Strain along [1-100] under uniaxial stress as a handle on the density of WMo2N3 (P-3m1)

We look for the strain along [1-100] under uniaxial stress that gives WMo2N3 (P-3m1) a density of 11.67 g/cm³, within 0.01 g/cm³, using MACE-MPA-0 calculations in MACE 0.3.16. For this exercise, the available settings are limited to -3, -2, -1 and 0 %.

At 0 %, the first run gives 11.62 g/cm³.

So far the result is too low, and it is known that stretching a crystal usually lowers its density. The search therefore continues with -1 % and obtains 11.67 g/cm³.

With this, the result is within the tolerance and we stop after two runs.